For NaO (Immm), the biaxial strain in the (010) plane is sought at which the effective hole mass equals 2.923 mₑ to within 0.010 mₑ. Each run uses PBE in CP2K 2026.2. Calculations are available only at -3.6, -2.4, -1.2 and 0 %.

The search begins at -3.6 %, with a result of 2.723 mₑ. Settings on only one side remain after the first run, at an extreme setting, returned a value that is too low. Running -1.2 % next gives 2.857 mₑ. The last two runs, joined by a straight line, point to about 0.0 %. At 0 %, the nearest available setting, the result is 2.921 mₑ. With this result inside the tolerance, the search is complete after three runs.